The aim is to find the biaxial strain in the (0001) plane at which KBe2BO3F2 (R32) has a maximum zone-centre phonon frequency without LO shift of 1293 cm⁻¹, to within 3 cm⁻¹. Calculations were performed with PBE using VASP 6.6.1. Results exist for the settings -2.25, -1.5, -0.75 and 0 % only. Intermediate settings were not computed.

Starting at 0 %, the value obtained is 1273 cm⁻¹.

A value that is too low at the outermost setting leaves only one direction open. This was the outcome of the first run, and the search continued with -1.5 %, which gave 1311 cm⁻¹.

A straight line through the last two runs reaches the target at about -0.79 %. The nearest available setting is -0.75 %, which gives 1292 cm⁻¹.

With this result the target of 1293 cm⁻¹ is met within the tolerance, and the search ends.